For TiNb4N5 (C2/m), the question is which pressure gives a volume per atom of 10.09 Å³, within 0.02 Å³. Calculations with PBEsol, run in VASP, are used to answer it. For this question, results exist at 0, 3, 6 and 12 GPa only.

We begin at 0 GPa, where the calculation gives 10.26 Å³. The value so far is too high. Since pressure lowers the volume per atom, the next setting to try is 6 GPa, which gives 10.08 Å³.

This is within the tolerance, so the search ends here. For reference, interpolating between the runs gives about 5.67 GPa as the setting for exactly 10.09 Å³.